### Density of NaTlO (P6_3mc) as a function of biaxial strain in the (0001) plane

Calculations with PBEsol, carried out in VASP 6.6.1, are used to find the biaxial strain in the (0001) plane that brings the density of NaTlO (P6_3mc) to 6.743 g/cm³, within 0.009 g/cm³. Calculations are available only at the following settings: -0.5, 0, +0.5 and +1 %.

At 0 %, the starting point, the result is 6.806 g/cm³. At this point the value is too high. From physics, stretching a crystal usually lowers its density, so +1 % comes next, with a result of 6.690 g/cm³. The last two runs, joined by a straight line, point to roughly +0.54 %. +0.5 % is the closest setting available and yields 6.747 g/cm³. +0.5 % is the answer: it gives 6.747 g/cm³, close enough to 6.743 g/cm³, after three runs.